The exercise asked which of 15 crystals that contain titanium had a formation energy of -1.2048 eV/atom, within 0.0900 eV/atom. The formation energy was calculated with PBE in ABINIT 10.8.3, one candidate at a time. Earlier calculations had given the mean nearest-neighbour distance for every candidate. These values are collected in the following table.

| candidate | mean nearest-neighbour distance (Å) |
|---|---|
| Ti2Pt2SiGe (P-4m2) | 2.565 |
| TiO2 (fluorite) | 2.090 |
| Ti2Si (R-3m) | 2.476 |
| Hf2TiC2N (P3m1) | 2.239 |
| TiSi2 (Fddd) | 2.542 |
| Zr2TiB6 (R-3m) | 2.019 |
| Hf3TiC4 (Pm-3m) | 2.293 |
| TiOs (CsCl type) | 2.680 |
| ScTi2B6 (R-3m) | 1.981 |
| SrTiO3 (cubic perovskite) | 2.130 |
| Ti2PdPtSiGe (P-4m2) | 2.559 |
| Ba2TiPbO6 (Fm-3m) | 2.199 |
| Sr2TiSnO6 (Fm-3m) | 2.147 |
| ZrTiPb2O6 (Fm-3m) | 2.168 |
| ZrTiSi2 (Cmmm) | 2.649 |

For crystals that contain titanium, earlier results indicated that a larger mean nearest-neighbour distance mostly went with a higher formation energy. We used this to choose among the candidates. For the first candidate, Ba2TiPbO6, the calculation gave -2.3401 eV/atom. The last value fell short of the target, so Ti2Si, with its larger mean nearest-neighbour distance of 2.476 Å, was calculated next, giving -0.1830 eV/atom. A straight line through the last two results put the target at a mean nearest-neighbour distance of about 2.345 Å. Of the remaining candidates, Hf3TiC4 came nearest, at 2.293 Å, and gave -0.9286 eV/atom. According to a straight line through the two latest points, the target corresponded to a mean nearest-neighbour distance near 2.225 Å. We chose Hf2TiC2N, whose mean nearest-neighbour distance of 2.239 Å came closest, and obtained -1.2238 eV/atom. This crystal fell within the tolerance, so the search was complete after four runs.